To find which of 12 crystals that contain bismuth reaches a minimum direct gap of 1.6 eV within 0.1 eV, the minimum direct gap is calculated for one candidate after another with PBE in VASP. Previously calculated volume per atom for each candidate:

\begin{tabular}{lr}
\hline
candidate & volume per atom (Å³) \\
\hline
RbZr2BiO6 (P4/mmm) & 14.53 \\
Al4BiSb3 (P-4m2) & 30.96 \\
Ba2TaBiO6 (I4/m) & 16.24 \\
Cs3BiSbI9 (P3m1) & 50.33 \\
BaNaZrBiO6 (P4/nmm) & 14.87 \\
Cs4NbBiCl12 (P-3m1) & 37.05 \\
RbBiO2 (R-3m) & 19.19 \\
AgBiO2 (C2/c) & 16.40 \\
Bi4AsTe4I (C2/m) & 35.82 \\
TlBiSe2 (R-3m) & 30.79 \\
ScGaBi2O6 (R3) & 13.37 \\
BiAsO4 (Cmcm) & 16.28 \\
\hline
\end{tabular}

Earlier results for crystals that contain bismuth show that those with a larger volume per atom mostly have a smaller minimum direct gap. This guides the choice. Run 1 is TlBiSe2. Its minimum direct gap is 0.2 eV. The result falls short of the target. Next is a crystal with a smaller volume per atom, ScGaBi2O6 (13.37 Å³), which gives 3.2 eV. From the last two points, a linear estimate points to a volume per atom of roughly 22.66 Å³. RbBiO2, with 19.19 Å³, is the nearest candidate left. Its result is 1.6 eV. It matches the target of 1.6 eV. Search complete after three runs.